For YSc2In3N6 (Cm), we look for the biaxial strain in the (001) plane that brings the band gap to 1.523 eV, to within 0.010 eV, using PBE calculations in the unnamed code. The available settings are limited to -2.4, -1.2, 0, +1.2 and +2.4 %.

Run one is at 0 % and comes out at 1.426 eV. That is below the target, and a single run does not show which way to move, so a second run is made at +1.2 %. It gives 1.310 eV.

Drawing a straight line through the last two results puts the target near -1.0 %. We run the nearest available setting, -1.2 %, and get 1.493 eV. Right direction, but still short of the target. The next run is further along, at -2.4 %, and gives 1.518 eV. That falls within tolerance, which finishes the search in four runs.